## Search over biaxial strain in the (010) plane for a target mean nearest-neighbour distance in BN (Fmm2)

Using tblite with GFN1-xTB, we locate the biaxial strain in the (010) plane at which BN (Fmm2) reaches a mean nearest-neighbour distance of 1.395 Å to within 0.003 Å. The available settings are limited to -3.6, -2.4, -1.2 and 0 %.

Our starting point is 0 %, with a result of 1.446 Å. The current value is too high. Since stretching a crystal usually moves its atoms apart, the next run uses -2.4 % and gives 1.411 Å. The last two runs define a straight line that meets the target at about -3.5 %. We therefore calculate at -3.6 %, the nearest option, which gives 1.394 Å. This satisfies the tolerance, and the search concludes.